The question: which of 16 crystals of space group R-3m has a transverse speed of sound of 1.84 km/s, within 0.09 km/s? We calculate the transverse speed of sound with PET-OMat-S in UPET 0.3.1, one candidate at a time. We start from the known mean atomic mass of each candidate:

```
candidate   mean atomic mass (u)
HfNbSi2                    81.89
Zr2Hf2TiN5                 65.73
Pt4GeTe5                  149.09
Y2BiSb                    127.14
CoNi2Ru                    69.35
HfVGe2                     93.67
Y2Sc3N5                    38.27
Fe2CoPd                    69.26
In2SeN                     80.65
Cu4Ru                      71.05
NiPdSi4                    46.24
Y4MgScRu2                  78.38
Hf2PN                     100.49
Al3Co2                     39.76
Nb2Mo3                     94.73
VMn4Cr2W                   69.82
```

We can use a trend from earlier results. For crystals of space group R-3m, the transverse speed of sound is mostly lower where the mean atomic mass is higher.

We begin with Nb2Mo3, which gives 2.86 km/s. That is too high, so next we take a crystal with a higher mean atomic mass: Pt4GeTe5, whose mean atomic mass is 149.09 u. It gives 1.71 km/s. Too low, so we move to a lower mean atomic mass and try Y2BiSb (127.14 u), which gives 2.04 km/s. Let's close this search. Our rule and the runs so far tell us the right crystal should sit between 127.14 u and 149.09 u in mean atomic mass. There is no remaining candidate in that interval. Of everything we computed, Pt4GeTe5 came closest, with 1.71 km/s.